### Search of films with (11-20) faces for a set value of ionisation energy

Calculations with r2SCAN in the unnamed code are used to find, among 13 films with (11-20) faces, one whose ionisation energy is 3.434 eV within 0.100 eV. Candidates are taken one at a time.

The following table lists the band gap of the candidates, drawn from calculations carried out earlier.

```
candidate	crystal structure	film	band gap (eV)
ScInCu2O4(11-20)	P-3m1	8.1 Å	0.744
RbSrCO3F(11-20)	P-6m2	13.2 Å	4.290
Sc3AlN4(11-20)	R-3m	4.6 Å	0.289
MgO(11-20)	wurtzite	6.6 Å	3.711
Mg2Zn3TeSe4(11-20)	R3m	8.2 Å	2.606
Hf2CN4(11-20)	P-3m1	7.0 Å	2.451
ScGaCu2O4(11-20)	P-3m1	7.7 Å	1.224
ZrZnN2(11-20)	P3m1	4.9 Å	2.013
Sr2ScBiO6(11-20)	R-3	5.8 Å	1.829
ZnGeO3(11-20)	R-3	5.0 Å	2.655
Y2GaInN4(11-20)	R-3m	8.4 Å	1.125
RbBrO3(11-20)	R3m	9.2 Å	4.712
LiTaO3(11-20)	R3c	10.3 Å	4.022
```

In earlier results for films with (11-20) faces, a higher ionisation energy was mostly found where the band gap was larger. This relation, limited to films with (11-20) faces, is used to select candidates.

Beginning with MgO(11-20), the result is 5.869 eV. This is too high, so the next candidate has a smaller band gap: ScGaCu2O4(11-20), with 1.224 eV. It gives 4.322 eV. Too high, so the search moves to a smaller band gap. Sc3AlN4(11-20), at 0.289 eV, yields 3.467 eV. This is the crystal sought, as its value is close enough to 3.434 eV.